Calculations with revPBE+D3(BJ), performed in CP2K 2026.2, are used to determine the biaxial strain in the (0001) plane at which Al2SeS (P-6m2) attains a mean nearest-neighbour distance of 2.368 Å, to within 0.001 Å. The set of settings at which calculations were possible is limited to 0, +0.75, +1.5 and +2.25 %.

The search begins at +1.5 %, where the value obtained is 2.384 Å. The value obtained so far is too high. Since stretching a crystal usually moves its atoms apart, the next run uses 0 %, which gives 2.368 Å. With this result inside the tolerance, the search is complete after two runs.